**Biaxial strain in the (0001) plane and the minimum direct gap of Li2TaNbO6 (R-3): locating a target value**

The task is to find the biaxial strain in the (0001) plane at which Li2TaNbO6 (R-3) has a minimum direct gap of 3.042 eV. A deviation of 0.007 eV is allowed. Each run is a calculation with PBE, done in CP2K. Structure relaxation was done earlier, with PBEsol. Only the following settings can be computed: 0, +0.8, +1.6 and +2.4 %.

We start at 0 %. The result is 3.086 eV. Step 2. The value from the first run is too high. That run used an end setting, so all remaining settings lie on one side of it. We take +1.6 % next. The result is 3.001 eV.

A linear estimate from the last two runs gives about +0.83 %. The nearest available setting is +0.8 %. There we get 3.046 eV. The target of 3.042 eV is reached within the tolerance. The search ends after three runs.

We now collect the runs in one table. They appear in the order in which they were made.

| strain (%) | minimum direct gap (eV) |
|---|---|
| 0 | 3.086 |
| 1.6 | 3.001 |
| 0.8 | 3.046 |